We ask at which strain along [010] under uniaxial stress the volume per atom of Ag3Sn (Pmmn) reaches 18.921 Å³, within 0.006 Å³. We answer this with PET-MAD-S 1.6 calculations in UPET. Calculations are available only at -1.5, -0.75, 0, +0.75 and +1.5 %.

We start at 0 %. This gives 18.867 Å³. The current result is too low. It is known that stretching a crystal usually gives it more volume. This points to +0.75 %, which yields 18.893 Å³. We draw a straight line through the last two results. It reaches the target at about +1.56 %. At +1.5 %, the nearest option, we obtain 18.922 Å³. The search is complete after three runs, as this result lies within the tolerance.